**Screening crystals that contain bismuth by maximum zone-centre phonon frequency without LO shift**

This search asks which of 11 crystals that contain bismuth has a maximum zone-centre phonon frequency without LO shift of 738.59 cm⁻¹ to within 20.00 cm⁻¹. Candidates are calculated one by one with PBE, using VASP. The volume per atom of each candidate is known from previous calculations and is given in the table.

| candidate | volume per atom (Å³) |
|---|---|
| AlGa2BiAs2 (I-4m2) | 26.637 |
| CaBi2O4 (Imma) | 17.454 |
| Ni4BiAs3 (Pmm2) | 15.942 |
| NiBi (NiAs type) | 19.889 |
| GaPb2BiO6 (Fm-3m) | 13.885 |
| AgBiO2 (C2/c) | 16.397 |
| PtBi (NiAs type) | 23.662 |
| Ga2BiN3 (P3m1) | 14.395 |
| YBi2ClO4 (P4/mmm) | 17.231 |
| KNaNbBiO6 (Pmmm) | 13.804 |
| NiCuAgBi (F-43m) | 17.391 |

Earlier results for crystals that contain bismuth show that those with a larger volume per atom mostly have a lower maximum zone-centre phonon frequency without LO shift. This guides the choice of candidates. The search begins with Ga2BiN3. Its calculated maximum zone-centre phonon frequency without LO shift is 586.18 cm⁻¹. The result is below the target. Next is KNaNbBiO6, with a smaller volume per atom of 13.804 Å³, which gives 746.43 cm⁻¹. The search ends here, since this crystal is the one sought.